The task is to find which of 12 crystals of two elements has an effective hole mass of 1.334 mₑ, to within 0.050 mₑ. We work through the candidates one by one. The calculations use LDA in CP2K.

The table below lists the band gap of each candidate. These values come from earlier calculations.

```
candidate	band gap (eV)
TiO2 (I4_1/amd)	2.01
InF (rock salt)	0.51
Ga2Se5 (C2/m)	0.88
Si9Sn (I-4)	0.54
Si11Ge (P-4m2)	0.46
Mg2C (antifluorite)	1.94
SnO2 (rutile)	1.08
InS (P6_3/mmc)	0.68
SiGe11 (P3m1)	0.36
TiO2 (C2/m)	2.78
MgSe (rock salt)	1.54
Si11Ge (Cm)	0.32
```

The choice was guided by earlier results for crystals of two elements. In that group, those with a larger band gap mostly have a larger effective hole mass.

First we calculate Si9Sn. It gives 0.215 mₑ. This is too low. So we pick a crystal with a larger band gap: MgSe, with 1.54 eV. It gives 0.573 mₑ. The result is below the target. The next candidate should have a larger band gap. We choose Mg2C, at 1.94 eV. It gives 0.365 mₑ. The result for Mg2C moved away from the target. This goes against the rule of thumb. So band gap is not all that counts. We continue the search. Since the result is too low, we look for a larger band gap. TiO2 (C2/m) has 2.78 eV. Its result is 3.661 mₑ. We draw a straight line through the last two results. It meets the target at a band gap of about 2.19 eV. The nearest remaining crystal is TiO2 (I4_1/amd) (2.01 eV). Its result is 1.336 mₑ. This is within the tolerance of the target. So this is the crystal we were looking for.